# Tuning the share of W replaced by Nb to reach a chosen density of states near the Fermi level in W4TeSe4S3 (Cm)

Take W4TeSe4S3 (Cm). We change its share of W replaced by Nb until the density of states near the Fermi level is 0.55 states/eV per atom, within 0.02 states/eV per atom. The calculations are LDA, done in SIESTA. Nothing between the listed points is computed. The available settings are 25, 50, 75 and 100 %.

The search begins at 50 %, which gives 0.52 states/eV per atom. That is too low. One run does not tell us which way to go, so we try 25 %. It gives 0.35 states/eV per atom.

We moved away from the target. Turning around, we run at 75 % and get 0.61 states/eV per atom. We have bracketed 0.55 states/eV per atom between 50 % and 75 %. There is no setting between these two. Neither result is close enough. The best we have is 50 %, at 0.52 states/eV per atom. Interpolating linearly, the target would sit at about 58 %.